**A crystal with the wanted band gap, picked from crystals of space group Pnma**

Goal: find which of 8 crystals of space group Pnma has a band gap of 4.27 eV, within 0.20 eV. We calculate the band gap one candidate at a time with PBE+D3(BJ) in VASP. Before these calculations, all structures had been relaxed with PBEsol. For guidance, the mean atomic mass of each candidate, already known:

```json
[
  {"candidate": "BaCl2", "mean atomic mass (u)": 69.41},
  {"candidate": "LaSi", "mean atomic mass (u)": 83.50},
  {"candidate": "Ca3AsN", "mean atomic mass (u)": 41.83},
  {"candidate": "SrMgO2", "mean atomic mass (u)": 35.98},
  {"candidate": "Ba2SiO4", "mean atomic mass (u)": 52.39},
  {"candidate": "Ba2Sn", "mean atomic mass (u)": 131.12},
  {"candidate": "KClO4", "mean atomic mass (u)": 23.09},
  {"candidate": "Ca2In", "mean atomic mass (u)": 64.99}
]
```

Earlier results for crystals of space group Pnma show that those with a higher mean atomic mass mostly have a smaller band gap, which helps pick the next candidate. Run 1 is Ca2In, and the band gap comes out as 0.00 eV. Too low, so we chose KClO4, with a lower mean atomic mass of 23.09 u. It gives 5.69 eV. A straight line through the last two results puts the target at a mean atomic mass of about 33.55 u. Of those left, SrMgO2 (35.98 u) is closest, and it gives 3.15 eV. Search closed after three runs without a hit. Going by the results so far and the rule we used to steer the search, the crystal we want should have a mean atomic mass between 23.09 u and 35.98 u, but none of the remaining candidates falls in that window. The closest was SrMgO2, at 3.15 eV.